The aim is to find the biaxial strain in the (0001) plane at which the mean nearest-neighbour distance of LaY4N5 (R-3m) reaches 2.5090 Å within 0.0020 Å. Each run uses PBE in the unnamed code. Only the settings -1, 0, +1 and +2 % are available for calculation.

A first calculation at +1 % gives 2.4952 Å.

The search has so far given a value that is too low. We used the fact that stretching a crystal usually moves its atoms apart to choose the next setting. That setting is +2 %. The result is 2.5080 Å. The target is met within the tolerance. The search ends with this run.